The target is a volume per atom of 18.11 Å³, within 0.70 Å³. The candidates are 16 crystals of space group P3m1. Each is calculated in turn with AM05 in SIESTA 5.4.2.

Below, each candidate appears with its known mean atomic mass.

```
candidate    mean atomic mass (u)
ZnHgPbSe3                  118.35
AlGaSbAs                    73.35
BeCd3Te2Se2                 94.92
AlGa5Sb6                    92.18
In3SbP2                     88.03
ZnCd3Te2Se2                101.97
B3SbP2                      36.02
Ga3SbP2                     65.48
InAg9AuBi                  124.30
Zn2NCl                      45.05
Zn4SiGeO8                   35.02
MgGeN2                      31.24
Ni2NCl                      41.71
MgBeO2                      16.33
Al3SbP2                     44.11
TaNbC                       95.29
```

We limit the rule to crystals of space group P3m1. For these, earlier results show that a higher mean atomic mass mostly means a larger volume per atom. The next candidate is chosen accordingly.

The search begins with TaNbC. It gives 13.71 Å³.

The value falls short of the target. We pick a higher mean atomic mass. InAg9AuBi has 124.30 u and yields 18.27 Å³.

This crystal is the one we were looking for. The search ends.